**A hunt through crystals of space group C2/m for a given formation energy**

Among 13 crystals of space group C2/m, we seek one whose formation energy is -1.369 eV/atom, within 0.090 eV/atom. Calculations with MACE-MPA-0+D3(BJ) in MACE 0.3.16 check the candidates one at a time.

The mean nearest-neighbour distance of every candidate is already known from earlier calculations. Here they are.

```
candidate   mean nearest-neighbour distance (Å)
Sc2AlAg3O6                               2.0074
LaSc4InN6                                2.2094
NaSc2AgO4                                2.1996
Cd2As2O7                                 1.8081
ScIn3Cu4O8                               1.9266
TaAs2                                    2.5906
InAuI4                                   2.9558
InTe                                     2.8605
LiBiCl4                                  2.6185
Ca6Si2SO                                 2.5189
ZrHfSn2S8                                2.5565
SnSeS                                    2.6263
Ba2LaTaO6                                2.1915
```

The choice follows a trend seen in earlier results for crystals of space group C2/m. In these crystals, the formation energy mostly rises with the mean nearest-neighbour distance. A larger mean nearest-neighbour distance usually means a higher formation energy. First up is NaSc2AgO4, with a formation energy of -2.716 eV/atom. To bring the value up, we need a larger mean nearest-neighbour distance. SnSeS has 2.6263 Å and gives -0.481 eV/atom. A straight line through the last two results puts the target at a mean nearest-neighbour distance of about 2.4568 Å. Of the crystals left, Ca6Si2SO comes closest, at 2.5189 Å. It gives -1.287 eV/atom. That matches the target of -1.369 eV/atom. The search ends here, after three runs.